The question addressed was which of 8 crystals of space group I4/mcm would have a band gap of 2.0 eV with a tolerance of 0.1 eV. Calculations with PBEsol in GPAW were performed on one candidate at a time. Before these calculations, the structures were relaxed with LDA.

The candidates are listed below together with their mean atomic mass, which was known in advance.

```
candidate  mean atomic mass (u)
ZnSnTe2                   109.8
SrTiO3                     36.7
ZnSnSe2                    85.5
PbTiO3                     60.6
Ta2Si                     130.0
CaTiO3                     27.2
MgTiO3                     24.0
Hf2Si                     128.4
```

Among crystals of space group I4/mcm, a higher mean atomic mass had been found mostly to go with a smaller band gap in earlier results. The search made use of this trend. For Hf2Si, the first candidate, the calculated band gap was 0.0 eV. As the value fell short of the target, the next candidate was SrTiO3, whose mean atomic mass was lower at 36.7 u. The result was 2.0 eV. This crystal matched the target of 2.0 eV, and the search ended after two runs.